Finding the strain along [0001] under uniaxial stress that gives W2MoSe2S4 (P3m1) a desired transverse strain

This section seeks the strain along [0001] under uniaxial stress at which W2MoSe2S4 (P3m1) attains a transverse strain of -0.104 %, to within 0.010 %, using GFN1-xTB as implemented in tblite 0.8.0. Calculations are available only at -2, -1, +1 and +2 %, so the answer can be given only in terms of these settings.

The search begins at -2 %, where the calculation yields 0.150 %. The value obtained so far is too high, and since a crystal that is stretched in one direction usually shrinks across it, the next run was placed at -1 %, which gave 0.071 %. The last two runs, joined by a straight line, suggest that the target lies at about +1.2 %. The next run therefore uses +1 %, the nearest setting available, and gives -0.063 %. Drawing a straight line through the two most recent runs places the target at roughly +1.6 %, so the next run is made at the nearest available setting, +2 %, and gives -0.106 %. The result is thus within the tolerance, which concludes the search after four runs.